The goal is a crystal with a band gap of 2.220 eV, within 0.100 eV. The candidates are 11 crystals that contain zinc. We compute them one after another with HSE06@PBE in GPAW. All structures had been relaxed with PBE before these calculations. We list the candidates together with their known mean atomic masses.

| candidate | structure | mean atomic mass (u) |
|---|---|---|
| Zn3HgSe4 | P3m1 | 89.08 |
| Sr2ZnWO6 | P2_1/c | 52.05 |
| MgZn5O6 | P31m | 37.27 |
| ZnCd3S4 | Amm2 | 66.36 |
| MgZn3Sn2Se3S3 | P31m | 65.91 |
| Mg2ZnGeO4 | P2/m | 31.33 |
| Zn6Al3GaO12 | Cm | 33.41 |
| Mg5ZnO6 | P31m | 23.57 |
| Zn3CdTeS3 | Pmm2 | 66.54 |
| ZnAlInSe4 | I-4 | 74.72 |
| ZnHg2Te3 | C2 | 141.56 |

Among crystals that contain zinc, those with a higher mean atomic mass mostly have a smaller band gap, according to earlier results. The search uses this trend.

The search begins with MgZn5O6. Its band gap is 2.857 eV. The value lies above the target, so we move to a higher mean atomic mass. Sr2ZnWO6 has 52.05 u and gives 4.994 eV. Sr2ZnWO6 departs from the expected trend. Its result lies further from the target. Other factors besides the mean atomic mass must matter. Since the value is above the target, we try Zn3HgSe4, with a higher mean atomic mass of 89.08 u. This gives 0.978 eV. By a linear estimate, the target corresponds to a mean atomic mass of about 77.63 u. ZnAlInSe4, at 74.72 u, is the nearest remaining choice. It yields 2.266 eV. With this result inside the tolerance, the search identifies this crystal and stops.